**Searching crystals of space group P-4m2 for one with a wanted Debye temperature**

Finding which of the 11 crystals of space group P-4m2 has a Debye temperature of 138 K, within 7 K, meant calculating the candidates one after the other, which I did with SevenNet-0+D3(BJ) in SevenNet.

The mean atomic mass was known beforehand for all candidates, and I have listed it in the table below.

| candidate | mean atomic mass (u) |
|---|---|
| MgMnS2 | 35.84 |
| In2BiSb | 140.09 |
| In4BiSb3 | 129.19 |
| Al2BiAs | 84.47 |
| Al2AsP | 39.96 |
| Al2SbAs | 62.66 |
| Ba2Sr4SnPbO2 | 98.30 |
| In2BiAs | 128.39 |
| Ga4BiSb3 | 106.64 |
| Al4BiSb3 | 85.27 |
| MgMnSe2 | 59.30 |

For crystals of space group P-4m2, earlier results show the mean atomic mass and Debye temperature mostly move in opposite directions: where the mean atomic mass is higher, the Debye temperature is mostly lower. That guided the choice.

For Al4BiSb3, the first one I calculated, the result was 201 K. This was too high, which called for a higher mean atomic mass. I chose Ga4BiSb3 at 106.64 u, and the result was 172 K. On a straight line through the previous two points the target falls at a mean atomic mass of about 131.69 u. Taking the nearest candidate left, In4BiSb3 (129.19 u), gave 138 K. This is therefore the crystal the search was meant to find, reached after three runs.